# Searching among crystals that contain thallium for a chosen elastic constant C12

We look for a crystal with an elastic constant C12 of 9.30 GPa, within 2.00 GPa, among 12 crystals that contain thallium. Each candidate is calculated separately with PET-MAD-S 1.6, using UPET 0.3.1. The volume per atom of each candidate is already known from earlier calculations and is listed in the table below.

```
candidate	volume per atom (Å³)
Tl5CuSe8 (P-42m)	29.4
InTl3C3 (P-6m2)	20.0
CsTlI2 (P-3m1)	50.3
CsTlCl2 (P-3m1)	37.6
ZnTlF3 (cubic perovskite)	14.0
Mg2TlCd (F-43m)	23.5
GaTlAg2O4 (P-3m1)	13.9
CsTlF2 (P4/mmm)	24.5
CsTlBr2 (P-3m1)	42.5
Tl3S3N (R3m)	24.5
TlAgSe2 (I-42d)	29.1
NaIn2TlC2 (P-6m2)	20.3
```

Earlier results for crystals that contain thallium show that those with a larger volume per atom mostly have a lower elastic constant C12. This trend guides the choice of the next candidate.

The first candidate is CsTlCl2, and its elastic constant C12 comes out as 13.88 GPa. The result lies above the target, so the next choice is CsTlBr2, with a larger volume per atom of 42.5 Å³. This gives 12.26 GPa. To bring the value down toward the target, we move to a larger volume per atom with CsTlI2, whose volume per atom is 50.3 Å³. Its result is 10.16 GPa. Its result matches the target of 9.30 GPa within the tolerance, so the search stops after three runs with this crystal.